Finding a target density among crystals of two elements

Among 12 crystals of two elements, I searched for one with a density within 0.40 g/cm³ of 8.62 g/cm³, calculating the candidates one at a time with PET-OMat-S in UPET 0.3.1.

The mean atomic mass of each candidate is already known and is listed below.

| candidate | structure | mean atomic mass (u) |
|---|---|---|
| VNi2 | I4/mmm | 56 |
| MgAg2 | P6_3/mmc | 80 |
| YP2 | Pnma | 50 |
| Ta7Fe6 | R-3m | 123 |
| ScB12 | Fm-3m | 13 |
| InAg | WC type | 111 |
| Pt2Ge | P-62m | 154 |
| CoGe3 | P4_2/mnm | 69 |
| Ti3Bi | P6_3/mmc | 88 |
| TiMo3 | P4/mmm | 84 |
| Ti3Se4 | C2/m | 66 |
| GeO2 | P6_3/mmc | 35 |

For crystals of two elements, earlier results indicate that a higher mean atomic mass mostly goes with a higher density, and I chose the candidates with this in mind. My first calculation was for Pt2Ge. The result is 16.12 g/cm³. That is too high, so I turned next to a crystal with a lower mean atomic mass: TiMo3, whose mean atomic mass is 84 u. It gives 8.87 g/cm³. This crystal meets the target of 8.62 g/cm³, and I ended the search here.